This search covers 10 crystals of space group Cmme. The aim is a formation energy of -0.5183 eV/atom, within 0.0500 eV/atom, calculated with PET-OMAD-S in UPET, one crystal after another.

Earlier calculations give the mean nearest-neighbour distance for each candidate, listed in the table below.

```
candidate  mean nearest-neighbour distance (Å)
TaWSi4                                  2.6264
HfMoSi4                                 2.6225
Mg3SbP                                  2.6213
Sc2GeTe4                                2.8862
WMo                                     2.7157
YSc2InN4                                2.2563
NbMoSi4                                 2.6179
YSc2AlN4                                2.1979
TiWSi4                                  2.6145
PtRhPb4                                 2.9004
```

Among crystals of space group Cmme, a larger mean nearest-neighbour distance mostly goes with a higher formation energy, according to earlier results. The search uses this to pick candidates. We start with WMo and get -0.0001 eV/atom. Since the value is too high, we try TiWSi4, which has a smaller mean nearest-neighbour distance (2.6145 Å). Result: -0.4846 eV/atom. This crystal is the one the search looks for, so it stops here.